At which share of Sn replaced by Hf does SnO2 (rutile) attain an effective electron mass of 0.195 mₑ (tolerance 0.030 mₑ)? This is addressed with r2SCAN+rVV10 calculations performed in VASP. The calculations used structures relaxed at the PBEsol level. Calculations are available only at the following settings: 0, 25, 50, 75 and 100 %.

The first setting, 25 %, yields 0.277 mₑ. Since the value is too high and its dependence on the setting is unknown, a second point at 50 % is calculated: 0.342 mₑ.

The change was in the wrong direction. Reversing to 0 % gives 0.206 mₑ. With this result inside the tolerance, the search concludes after three runs.